For BN (zinc blende), the volume per atom is to reach 5.830 Å³, within 0.010 Å³. The biaxial strain in the (001) plane needed for this is found with MACE-MPA-0+D3(BJ) calculations in MACE. The available runs are limited to -2.4, -1.6, -0.8 and 0 %.

The search starts at -1.6 %. This gives 5.758 Å³.
The next run uses 0 % and gives 5.904 Å³. This choice follows from the last result, which was too low, and from the fact that stretching a crystal usually gives it more volume.
A straight line through the last two runs reaches the target at about -0.81 %. The nearest setting available is -0.8 %. It gives 5.832 Å³.
With this, the target is reached. Three runs were needed in total.

The table that follows summarises the runs. Their order is the order of calculation.

| strain (%) | volume per atom (Å³) |
|---|---|
| -1.6 | 5.758 |
| 0 | 5.904 |
| -0.8 | 5.832 |